**Finding the volume per atom at which PbSe (zinc blende) reaches the wanted pressure**

This report tracks a search for the volume per atom that brings the pressure of PbSe (zinc blende) to 1.8 GPa within 0.3 GPa, using r2SCAN in the unnamed code. The available settings are limited to 37.707, 38.911, 40.142, 41.318 and 42.521 Å³.

Starting at 42.521 Å³ gives −1.7 GPa. The value so far is too low. Since a smaller volume means a higher pressure, the next run used 40.142 Å³, which gave 0.0 GPa.

The last two runs, joined by a straight line, point to about 37.6 Å³. The nearest setting available is 37.707 Å³, which gives 2.4 GPa. Since the target falls between 37.707 Å³ and 40.142 Å³, we try 38.911 Å³ and get 1.1 GPa. Outcome: no suitable setting. The results for the neighbours 37.707 Å³ and 38.911 Å³ enclose 1.8 GPa, both outside the tolerance. 37.707 Å³ is closest, giving 2.4 GPa. The line through both results meets the target at roughly 38.3 Å³.